# Matching a wanted density among crystals that contain selenium

Here the aim is to find, among 14 crystals that contain selenium, one with a density of 5.2 g/cm³, within 0.1 g/cm³. The calculations use r2SCAN+D4 in VASP and cover one candidate at a time. For each candidate, the known mean atomic mass is listed below.

| candidate | structure | mean atomic mass (u) |
|---|---|---|
| CsKSe | half-Heusler | 84 |
| Se3S | Im-3m | 67 |
| Zn2Cd2Te3Se | R3m | 102 |
| Li2Se | antifluorite | 31 |
| NaInSe2 | R-3m | 74 |
| In4Se3S | P3m1 | 91 |
| Mg2SbSe2 | P6_3/mmc | 66 |
| AlSe | C2/m | 53 |
| Sb2TeSeS | Pm | 96 |
| InSe | P-6m2 | 97 |
| Hg4Te3Se | P3m1 | 158 |
| Al2SeS | P-6m2 | 41 |
| MgZn3Se4 | P3m1 | 67 |
| Si2SeS3 | P-3m1 | 39 |

For crystals that contain selenium, a higher mean atomic mass mostly goes with a higher density. The search uses this as a guide. Al2SeS is the first candidate. Its density is 2.9 g/cm³. The value is too low. So the search moves to a higher mean atomic mass. The next candidate is Sb2TeSeS (96 u), which gives 5.7 g/cm³. By a linear estimate, the target needs a mean atomic mass of about 86 u. Among the remaining crystals, CsKSe is closest (84 u). It gives 3.1 g/cm³. This lies below the target. A crystal with a higher mean atomic mass is tried next: In4Se3S, at 91 u. The result is 5.2 g/cm³. This is the crystal that was looked for. The search ends here.